## Choice of biaxial strain in the (001) plane for a target mean nearest-neighbour distance of BaYCuRuO5 (P4mm)

The aim is to find the biaxial strain in the (001) plane at which the mean nearest-neighbour distance of BaYCuRuO5 (P4mm) reaches 2.138 Å, within 0.002 Å. Calculations with PET-OMat-S in UPET 0.3.1 are used. The available settings are limited to -0.8, 0, +0.8 and +1.6 %.

The run at +0.8 % comes first and gives 2.128 Å. The result so far is too low. The search continues on the side indicated by the fact that stretching a crystal usually moves its atoms apart, with +1.6 % giving 2.138 Å. The result meets the target of 2.138 Å within tolerance, so the search stops here, after two runs.